Using CP2K and optB88-vdW, a series of runs was performed on B (R-3m) to locate the pressure at which its band gap equals 1.353 eV within 0.010 eV. Structural relaxation was carried out beforehand with PBEsol, and the resulting structures were used without further change. Results can be obtained at 0, 2.5, 5, 7.5 and 10 GPa, but not at intermediate or further settings.

A first calculation at 5 GPa gives a value of 1.405 eV. The value is too high. To establish which way to move, a further run is made at 7.5 GPa, with the result 1.353 eV. This result is close enough to the target, within the stated tolerance, and the search ends at this point.